### Screening crystals that contain tellurium for a given minimum direct gap

The aim of this search is a minimum direct gap of 0.495 eV within 0.070 eV among 12 crystals that contain tellurium. The minimum direct gap of each candidate was calculated individually with WC in FLEUR MaX-R8.1. The structures used here are those obtained from an earlier relaxation with PBE. The table below gives the known mean atomic mass for every candidate.

```
candidate    structure  mean atomic mass (u)
Pb5Te4Se          C2/m                 162.5
LiYTe2             R3m                  87.8
ZnCd3Te4         P-43m                 114.1
Zn2TeSe          P-4m2                  84.3
SnPbTeSe           R3m                 133.1
SnPbTeS            R3m                 121.4
Mg2Cd2TeSe3         Cm                  79.7
Cd4Te3Se          P3m1                 113.9
MgTe            P6_422                  76.0
ZnTe            P6_422                  96.5
CaPb2TeO6        Fm-3m                  67.8
ZnBeTeSe          P3m1                  70.2
```

Among crystals that contain tellurium, a higher mean atomic mass has mostly gone with a smaller minimum direct gap in earlier results, and I chose candidates accordingly. The first candidate is SnPbTeS, whose minimum direct gap comes out as 0.190 eV. The value is below the target. Moving to a lower mean atomic mass, I calculated ZnCd3Te4, whose mean atomic mass is 114.1 u, and found 0.528 eV. With this result, the crystal meets the target value 0.495 eV, and no further candidates were needed.